The task is to find, among 12 films with (100) faces, a crystal whose ionisation energy is 8.2 eV. A deviation of 0.1 eV is allowed. The calculations use optB86b-vdW in VASP, one crystal after another. All structures were first relaxed. This was done with PBE.

Each candidate's band gap is known from earlier calculations and is shown in the table.

| candidate | crystal structure | film | band gap (eV) |
|---|---|---|---|
| SiO2(100) | P4_12_12 | 7.6 Å | 5.45 |
| Sc2GeTe3Se(100) | Imm2 | 14.5 Å | 0.52 |
| TiSiO4(100) | Pmn2_1 | 8.5 Å | 2.13 |
| SiGeO4(100) | P2_1 | 13.2 Å | 1.07 |
| Bi2Se3(100) | Pnma | 17.5 Å | 0.92 |
| TiO2(100) | rutile | 9.3 Å | 2.40 |
| HfGeO4(100) | Cmmm | 6.6 Å | 1.54 |
| SiGe(100) | Pmma | 9.9 Å, H-capped | 1.10 |
| Nb2S5(100) | C2 | 19.5 Å | 0.63 |
| ZrGeO4(100) | I-4m2 | 7.7 Å | 2.64 |
| BiSbSe3(100) | Pnma | 17.4 Å | 0.90 |
| Si2Ge(100) | C2/m | 11.8 Å, H-capped | 1.00 |

Among films with (100) faces, a larger band gap mostly goes with a higher ionisation energy. This is known from earlier results, and it guides our choice.

1. For Sc2GeTe3Se(100), the first candidate, we get 4.9 eV.
2. The value is below the target. The next candidate should have a larger band gap. We take ZrGeO4(100), whose band gap is 2.64 eV. The result is 6.8 eV.
3. The result lies below the target. So we turn to SiO2(100), which has a larger band gap of 5.45 eV. Its value is 8.2 eV.

This is the crystal sought. We found it after three runs.